We look for the biaxial strain in the (100) plane that brings the band gap of Si2GeO6 (C222) to 4.1 eV, with a tolerance of 0.1 eV. The calculations use PBEsol as implemented in the unnamed plane-wave code. The calculations are limited to a fixed set of settings, namely 0, +1.2, +2.4 and +3.6 %.

At 0 %, the starting point, the result is 4.6 eV. With the first run already at an end of the range and its value too high, there was just one direction left to go. Moving that way to +1.2 % gave 4.4 eV. The last step went the right way but not far enough, so we continue to +2.4 %. It gives 4.3 eV. Going the right way, but not yet far enough, we take the next run at +3.6 % and obtain 4.1 eV. This is close enough to the target of 4.1 eV, within the tolerance, and the search ends after four runs.